**The biaxial strain in the (001) plane at which GaIn2As3 (Imm2) reaches a target maximum zone-centre phonon frequency without LO shift**

The question is which biaxial strain in the (001) plane gives GaIn2As3 (Imm2) a maximum zone-centre phonon frequency without LO shift of 226.4 cm⁻¹, within 0.6 cm⁻¹. It is answered by calculations with PBE, carried out in VASP. Calculations are available only at the following settings: -1, 0, +1 and +2 %.

The search begins at 0 %, which gives 234.6 cm⁻¹. The value is too high. As a single run gives no direction, a second is made at +1 %, giving 229.4 cm⁻¹.

A linear estimate based on the last two runs gives about +1.6 %. Taking the nearest available setting, +2 %, the result is 226.4 cm⁻¹. The result agrees with the target of 226.4 cm⁻¹ within the tolerance, so the search stops here.